Search among films with (100) faces for a wanted minimum direct gap

The task was to find which of 10 films with (100) faces had a minimum direct gap of 1.357 eV, within 0.100 eV. The minimum direct gap was calculated with PBEsol in the unnamed plane-wave code for one candidate at a time. Earlier calculations had given the mean nearest-neighbour distance for every candidate. The values were as follows.

```
candidate        crystal structure    film  mean nearest-neighbour distance (Å)
HfO2(100)                   Pca2_1   5.2 Å                                 1.99
CaLi2SiO4(100)               I-42m  12.6 Å                                 1.79
ThSiO4(100)               I4_1/amd  10.7 Å                                 1.75
GaAg2BS4(100)                  I-4   5.5 Å                                 2.09
TiO2(100)                     Pbcn   6.8 Å                                 1.83
ZrTiO4(100)                   Pmma   5.8 Å                                 1.91
Rb2SiI5Br(100)                I4mm  11.8 Å                                 2.84
Cd2SiSnP4(100)                 I-4  11.5 Å                                 2.35
ZnBeGeSnP4(100)                I-4   8.1 Å                                 2.28
NbAlO4(100)                   P2_1   4.9 Å                                 1.84
```

The choice of the next candidate followed earlier results for films with (100) faces, in which a larger mean nearest-neighbour distance was mostly accompanied by a smaller minimum direct gap.

Cd2SiSnP4(100) was taken first, and its minimum direct gap came out at 0.870 eV. With the result too low, we chose ZnBeGeSnP4(100), whose mean nearest-neighbour distance of 2.28 Å was smaller. Its calculation gave 0.813 eV. Against expectation from the rule of thumb, the value for ZnBeGeSnP4(100) moved away from the target, so other factors besides mean nearest-neighbour distance played a part. The search was continued. Because the last result was too low, GaAg2BS4(100), with a smaller mean nearest-neighbour distance of 2.09 Å, was calculated next and gave 1.358 eV. This crystal met the requirement, and no further candidates were checked.